## Which of the crystals that contain yttrium has the desired transverse speed of sound

This section searches 13 crystals that contain yttrium for one with a transverse speed of sound of 2.94 km/s, to within 0.10 km/s. Candidates are calculated one at a time with MACE-MPA-0 in MACE 0.3.16.

The volume per atom of each candidate, known from earlier calculations, is listed in the table below.

```
candidate  structure  volume per atom (Å³)
YAlInN3         P3m1                  12.1
YScN2         P4/nmm                  13.3
LuYHg6          R-3m                  23.4
YAl2BiO6       P-3m1                  12.6
LuYSc2O6          R3                  13.1
YGa5N6            Cm                  12.6
YZn        CsCl type                  22.9
YScN2       I4_1/amd                  13.2
La2LuYO6          Pm                  15.1
LaYSb2          R-3m                  32.5
Y2SiSnO7          Cm                  14.8
YS         rock salt                  21.3
LiYHf2O6      P4/mmm                  13.4
```

Earlier results suggest a useful rule for crystals that contain yttrium: where the volume per atom is larger, the transverse speed of sound is mostly lower. The search followed this rule in choosing candidates. The search begins with YAl2BiO6, for which the calculation gives 3.33 km/s. As this is above the target, the next candidate is Y2SiSnO7, whose volume per atom of 14.8 Å³ is larger. Its calculation yields 2.89 km/s. With this result the search is complete: this crystal is the one that was looked for, and it took two runs to find it.